From 13 crystals that contain nickel, find one with a formation energy of −0.264 eV/atom, to within 0.030 eV/atom. Candidates are calculated singly with PBEsol in GPAW.

The table gives the known mean atomic mass of the candidates:

| candidate | mean atomic mass (u) |
|---|---|
| MgNiO2 (R-3m) | 29 |
| NiAu3 (Cu3Au type) | 162 |
| Ni6Si2C (P-62m) | 47 |
| TiNi6Si3Ge3 (P-6m2) | 54 |
| Co2NiPdSi4 (P1) | 49 |
| Al3NiCuRu (P4mm) | 51 |
| NiPt (R-3m) | 127 |
| Ni2BiAs (P-6m2) | 100 |
| Co2Ni3RuSi3 (Amm2) | 53 |
| Ni5Cu3 (R-3m) | 61 |
| MnNiAs (Pmm2) | 63 |
| Ni2AgAu (Pmm2) | 106 |
| Co3NiB2 (Fmm2) | 43 |

Among crystals that contain nickel, a higher mean atomic mass has mostly gone with a higher formation energy in earlier results, so the search uses this as a guide.

The first candidate is Ni5Cu3, with a formation energy of 0.028 eV/atom. Too high. Next is Co3NiB2, chosen for its lower mean atomic mass of 43 u, and it gives −0.285 eV/atom. Since this result meets the target within the tolerance, this crystal is the answer.